Our target is a mean nearest-neighbour distance of 2.2495 Å, with a tolerance of 0.0300 Å. The candidates are 13 crystals that contain nitrogen. We compute their mean nearest-neighbour distances one by one with CHGNet 0.3.0 in the chgnet package.

The following table lists the mean atomic mass of each candidate, which is known beforehand.

| candidate | structure | mean atomic mass (u) |
|---|---|---|
| HfNbCN | R3m | 74.35 |
| VMnN | I4_1md | 39.96 |
| Hf4TiN5 | I4/mmm | 83.19 |
| AlGaIn2N4 | Pm | 47.80 |
| GaIn2Sb2N | I-4m2 | 92.81 |
| Ga2AsN | R3m | 57.09 |
| Lu3InN | Pm-3m | 130.75 |
| KNaPbN2 | P-4m2 | 59.46 |
| SiGe5N8 | Pm | 35.95 |
| HfN | NiAs type | 96.25 |
| La4B2N5 | C2/m | 58.84 |
| Nb3CrN4 | Imm2 | 48.34 |
| Si2GeN4 | Imma | 26.40 |

Among crystals that contain nitrogen, a higher mean atomic mass mostly goes with a larger mean nearest-neighbour distance. This is known from earlier results. It helps us choose the next candidate.

1. A first calculation for SiGe5N8 yields a mean nearest-neighbour distance of 1.8217 Å.
2. Too low. Next comes GaIn2Sb2N, with a higher mean atomic mass of 92.81 u. It yields 2.4759 Å.
3. From the last two points, a straight line predicts a mean atomic mass of roughly 73.13 u. The nearest remaining crystal is HfNbCN, with 74.35 u. It yields 2.2314 Å.

The tolerance is met. We have found the crystal after three runs.